**Searching crystals of space group P2/m for a target transverse speed of sound**

We want to find, among 13 crystals of space group P2/m, one with a transverse speed of sound of 4.62 km/s give or take 0.10 km/s. Each candidate is calculated in turn using UPET with PET-MAD-S 1.6.

For reference, the candidates and their mean nearest-neighbour distances from earlier calculations are:

```
candidate	mean nearest-neighbour distance (Å)
TiMo3N4	2.16
Hf2TiN2	2.19
HfTiNb2N4	2.17
CuAu3Si4	2.48
AlW7	2.72
TiTa2NbC4	2.21
ZrHfTi6N8	2.15
Ta2NbWS8	2.42
ZrHf5N6	2.25
Mg2AlIn	3.02
Zr2TiMoN4	2.19
AgAuPt2	2.79
TaWMo2	2.75
```

For crystals of space group P2/m, earlier calculations suggest that as mean nearest-neighbour distance rises, transverse speed of sound tends to fall. The choice of the next candidate follows this trend.

To begin, we calculate Mg2AlIn and obtain 2.57 km/s. We need to go up, so we try CuAu3Si4, whose mean nearest-neighbour distance of 2.48 Å is smaller. The calculation gives 1.73 km/s. For CuAu3Si4, the value went the wrong way despite the rule of thumb. The mean nearest-neighbour distance does not tell the whole story. We need to go up, so we try ZrHfTi6N8, whose mean nearest-neighbour distance of 2.15 Å is smaller. The calculation gives 4.65 km/s. That matches 4.62 km/s within the tolerance, so this crystal is the one, found after three runs.